For NiCu (WC type), I searched for the pressure that gives a density of 8.99 g/cm³, within 0.02 g/cm³. The runs used EAM in LAMMPS. At the moment the only settings I can compute are 0, 2.5, 5 and 7.5 GPa.

At 0 GPa, the first result is 8.81 g/cm³.

Right now the value is too low. Since pressure raises the density, I moved to 2.5 GPa. The value there is 8.98 g/cm³.

This is close enough to 8.99 g/cm³. The search ends after two runs.